My aim is a crystal among 12 crystals that contain platinum with a mean nearest-neighbour distance of 2.710 Å, give or take 0.020 Å. I run PBEsol calculations in VASP for one candidate after another.

Here is the mean atomic mass of every candidate, known in advance.

| candidate | mean atomic mass (u) |
|---|---|
| Al10Ni3PtRh (Pm) | 49.6 |
| Al6Co3PtRu2 (P4/mmm) | 61.3 |
| HfAl2Pt (Pmc2_1) | 106.9 |
| CuPtSn2 (P-3m1) | 124.0 |
| Fe5Co4Pt (P4/mmm) | 71.0 |
| La4Pt3O10 (I4/mmm) | 76.5 |
| Cu3Pt (Pmmm) | 96.4 |
| Y2PtSnO6 (R-3) | 58.8 |
| Mn2Zn4FePt (Pmmm) | 77.8 |
| PtIr7 (Fmm2) | 192.6 |
| FeCoPt2 (Pmmm) | 126.2 |
| Pt2WTe6 (C2/m) | 148.8 |

I used a trend from earlier results for crystals that contain platinum. Those with a higher mean atomic mass mostly also have a larger mean nearest-neighbour distance.

The first calculation, for FeCoPt2, gives 2.637 Å.

The value is below the target. I therefore chose Pt2WTe6, with its higher mean atomic mass of 148.8 u, and got 2.687 Å.

Since the result is too low, I moved to PtIr7, whose mean atomic mass is higher at 192.6 u. The result is 2.703 Å.

This crystal meets the target of 2.710 Å, and I stopped the search here.